I searched 13 crystals that contain carbon for a mean nearest-neighbour distance of 2.211 Å, with a tolerance of 0.030 Å, calculating one candidate at a time with PBEsol in Quantum ESPRESSO. For each candidate I already had the mean atomic mass, shown in this table.

```
candidate           mean atomic mass (u)
Hf3Ti2Nb2C7 (Imm2)                  64.4
TiNb2CN2 (P3m1)                     45.6
Hf2NbCN2 (I4mm)                     81.7
Hf2TlC (P6_3/mmc)                  143.3
Ti4WC2N3 (R3m)                      44.1
SiCO4 (F-43m)                       17.3
CsRbB2C14 (Imm2)                    22.7
Mn5C2 (C2/c)                        42.7
Ta4CN (P31m)                       125.0
Cu6SeC (P-6m2)                      59.0
NbSnC2 (P-4m2)                      58.9
In2C3N6 (R-3c)                      31.8
SrCN2 (R-3m)                        31.9
```

Among crystals that contain carbon, a higher mean atomic mass has mostly gone with a larger mean nearest-neighbour distance in earlier results. I relied on that when picking candidates. I started with TiNb2CN2, which gives 2.164 Å. The value is too low, so Cu6SeC is tried next for its higher mean atomic mass of 59.0 u. It gives 2.157 Å. That result for Cu6SeC goes against the trend, so the mean atomic mass alone doesn't decide it. I continued from this point. To bring the value up, Hf3Ti2Nb2C7 is chosen for its higher mean atomic mass (64.4 u). Result: 2.213 Å. So this crystal is the answer, after three runs.